Calculations with GFN1-xTB in tblite determine the biaxial strain in the (0001) plane at which GaInP2 (P3m1) has a maximum zone-centre phonon frequency without LO shift of 356.1 cm⁻¹, to within 1.0 cm⁻¹. Runs are available only at 0, +1.5, +3 and +4.5 %.

First run, at 0 %: 369.6 cm⁻¹. Run one sat at the edge of the available settings and came out too high. With one side left to search, +1.5 % is next. Result: 362.4 cm⁻¹. A straight line through the last two runs reaches the target at about +2.8 %. The nearest available setting, +3 %, gives 355.7 cm⁻¹. The result lies within tolerance. Total: three runs.